Using LDA in CP2K, I searched for the share of S replaced by Se that brings the band gap of AgGaS2 (I-42d) to 0.64 eV, within 0.02 eV. The available settings are 0, 25, 50 and 75 %. No runs are possible between or beyond these values.

The first run, at 50 %, gave 0.51 eV. The value is too low, and one run alone does not show the direction. A second run at 75 % gave 0.34 eV. A linear estimate from the last two runs points to about 31 %. I used 25 %, the closest available setting, and it gave 0.64 eV. Since this lies within the tolerance, no further runs were needed. The search took three runs in total.